The task: find the pressure at which MnFe6Co (Pmm2) has a density of 9.418 g/cm³, give or take 0.030 g/cm³. Each trial is a CHGNet 0.3.0 calculation run in the chgnet package. For this exercise, a calculation can be done at 0, 4, 8, 12 and 16 GPa, but not in between or beyond these values.

At 8 GPa, the first calculation gives 9.298 g/cm³. The value so far is too low. Since pressure raises the density, the next setting should be 16 GPa. It gives 9.606 g/cm³. Drawing a straight line through the last two points, we expect the target near 11.1 GPa. We run the closest setting, 12 GPa, and get 9.439 g/cm³. That is close enough to the target of 9.418 g/cm³, and we can stop.